## Lattice thermal conductivity at 300 K of SiO2 (rutile) as a function of strain along [100] under uniaxial stress

Task: find the strain along [100] under uniaxial stress at which SiO2 (rutile) has a lattice thermal conductivity at 300 K of 91.01 W/(m K), give or take 0.50 W/(m K). Each run uses PBEsol in VASP. We can only run the calculations at -3, -2, -1 and 0 %.

To begin, we take 0 %. This yields 83.78 W/(m K). Starting at an extreme setting gave a value that was too low. Only one direction is now open. The next run uses −2 % and returns 91.22 W/(m K). This meets the target of 91.01 W/(m K). We stop here. Between the runs, interpolation gives about −1.94 % for exactly 91.01 W/(m K).